Using GLLB-SC in GPAW, we search for the pressure that gives NaBr (rock salt) an effective hole mass of 1.210 mₑ, within 0.010 mₑ. All structures used here had first been relaxed with r2SCAN. At settings other than 0, 1.5, 3 and 4.5 GPa, no runs could be done.

Starting at 3 GPa gives a value of 1.055 mₑ. Too low so far, and with only one run the direction is not known. A second run at 4.5 GPa gives 1.007 mₑ. The value moved further from the target, so 1.5 GPa, on the opposite side, is tried next and gives 1.120 mₑ. A linear estimate from the last two runs puts the target at about -0.9 GPa, so the next run is at 0 GPa, the nearest setting available. It gives 1.210 mₑ. This is within the tolerance, so the search ended after four runs.